# Target density within a group of crystals of three elements

Target: a density of 4.63 g/cm³, within 0.30 g/cm³. Candidates: 13 crystals of three elements. Each is calculated in turn with r2SCAN in the unnamed plane-wave code.

The mean atomic mass of each candidate is already known:

| candidate | mean atomic mass (u) |
|---|---|
| Li2CO3 (C2/m) | 12.31 |
| ZrHf3Se8 (P2/m) | 104.87 |
| Au6GeSn (Pmm2) | 171.64 |
| LaSc3N4 (Cmmm) | 41.23 |
| Nb2SiC (P4/mmm) | 56.48 |
| Cu3Ag3Sn2 (P-6m2) | 93.96 |
| AlGaBi2 (I-42d) | 128.67 |
| BaFeO3 (cubic perovskite) | 48.23 |
| WSiGe (Fdd2) | 94.85 |
| Cu3AgO2 (R-3m) | 55.08 |
| KNbO3 (P4mm) | 36.00 |
| Rb3CeF6 (Fm-3m) | 51.05 |
| Ti2SnC (P6_3/mmc) | 56.61 |

Among crystals of three elements, those with a higher mean atomic mass mostly have a higher density. The search uses this.

First candidate: ZrHf3Se8, with 6.86 g/cm³. Above the target. A lower mean atomic mass is needed, so WSiGe comes next, with 94.85 u. Its result is 11.08 g/cm³. WSiGe goes against the rule of thumb. Its result is further from the target. The mean atomic mass alone does not decide. The search continues. We were above the target. Following the rule of thumb, we tried Li2CO3, whose mean atomic mass of 12.31 u is lower. The result was 2.30 g/cm³. The last two results, joined by a straight line, point to a mean atomic mass of about 34.21 u. KNbO3, at 36.00 u, is the closest left. It gives 4.61 g/cm³. This is the one that was looked for, with the target of 4.63 g/cm³ met.